At which strain along [100] under uniaxial stress does the uniaxial stress of Cd2SeS (P-4m2) reach -0.960 GPa, within 0.090 GPa? Calculations with PBE in VASP answer this. Only the values -2, -1, +1 and +2 % can be sampled in the calculations.

We start at +1 %. The result is 0.452 GPa. The value so far is too high. We know that more stretching needs more tensile stress. The next run therefore used -1 %. It gave -0.465 GPa. From a straight line through the last two points, the target lies at about -2.1 %. The run at -2 % gives -0.941 GPa. This is within the tolerance of the target. The search ends here.

The following table gives all runs above, in the sequence in which they were made.

```
strain (%),uniaxial stress (GPa)
1,0.452
-1,-0.465
-2,-0.941
```